# The biaxial strain in the (001) plane that gives AlCo (CsCl type) a chosen mean nearest-neighbour distance

At what biaxial strain in the (001) plane does AlCo (CsCl type) have a mean nearest-neighbour distance of 2.468 Å, within 0.002 Å? PBE runs in VASP are used to find out. Runs are possible only at -2, -1, 0, +1 and +2 %.

Run one: −1 %, giving 2.460 Å. So far the result is too low, and stretching a crystal usually moves its atoms apart. That points to +1 %, which gives 2.479 Å. A straight line through the last two runs reaches the target near −0.2 %. The nearest available setting is 0 %, which gives 2.469 Å. Here the search ends, since the result is within the tolerance.